### Searching films with (10-10) faces for a target surface energy

We search 13 films with (10-10) faces for one with a surface energy of 2.12 J/m², within 0.06 J/m². Each candidate is calculated in turn with PBE in the unnamed plane-wave code.

For each candidate the mean nearest-neighbour distance is already known from earlier calculations:

| candidate | crystal structure | film | mean nearest-neighbour distance (Å) |
|---|---|---|---|
| AlN(10-10) | wurtzite | 8.1 Å | 1.8307 |
| CuPd3Sn4(10-10) | P-3m1 | 7.1 Å | 2.6559 |
| Al5W(10-10) | P6_322 | 12.8 Å | 2.6950 |
| CrSb(10-10) | NiAs type | 7.0 Å | 2.7127 |
| LiZrTa(10-10) | P6_3/mmc | 8.2 Å | 2.6882 |
| ZnS(10-10) | P6_3mc | 11.1 Å | 2.2670 |
| La2Sn(10-10) | P6_3/mmc | 9.8 Å | 3.1823 |
| Ba4CdHgSn2(10-10) | R-3m | 5.2 Å | 3.4281 |
| NaHg2(10-10) | P6/mmm | 13.4 Å | 3.1442 |
| NbN(10-10) | NiAs type | 5.2 Å | 2.1332 |
| Li2MgZnAg4(10-10) | R-3m | 5.3 Å | 2.7144 |
| CuAu5Sn6(10-10) | P-3m1 | 7.6 Å | 2.7562 |
| BaCu(10-10) | P6_3/mmc | 3.9 Å | 2.7394 |

In earlier results for films with (10-10) faces, a larger mean nearest-neighbour distance usually came with a lower surface energy. The search makes use of this. Our first choice is Li2MgZnAg4(10-10), with a result of 0.80 J/m². This is too low, so we go to a crystal with a smaller mean nearest-neighbour distance: AlN(10-10), whose mean nearest-neighbour distance is 1.8307 Å. It gives 2.10 J/m². This crystal is the one we were looking for.